To find which of 11 crystals of three elements has an effective electron mass of 0.35 mₑ, within 0.04 mₑ, we run PBE calculations in VASP on one candidate at a time.

Earlier calculations give the band gap of each candidate:

\begin{tabular}{lrr}
\hline
candidate & structure & band gap (eV) \\
\hline
CsInCl3 & Fm-3m & 1.59 \\
Y2CdS4 & I-42d & 1.81 \\
RbBiSe2 & R-3m & 1.07 \\
GeSnC2 & P3m1 & 1.31 \\
YAgS2 & R-3m & 2.04 \\
ZnGeN2 & P2\_1/c & 1.49 \\
MgSiP2 & I-42d & 1.37 \\
AlIn6P7 & R3m & 0.67 \\
In3BrCl2 & P-6m2 & 1.29 \\
NbPO5 & P4/nmm & 3.26 \\
LuYO3 & I4/mcm & 2.60 \\
\hline
\end{tabular}

Earlier results for crystals of three elements show that those with a larger band gap mostly have a larger effective electron mass. We use this to guide the choice. The calculation for GeSnC2, the first candidate, gives 0.14 mₑ. The result is below the target, so we move to a larger band gap. The crystal CsInCl3, at 1.59 eV, gives 0.35 mₑ. That matches 0.35 mₑ closely enough, and we have found our crystal.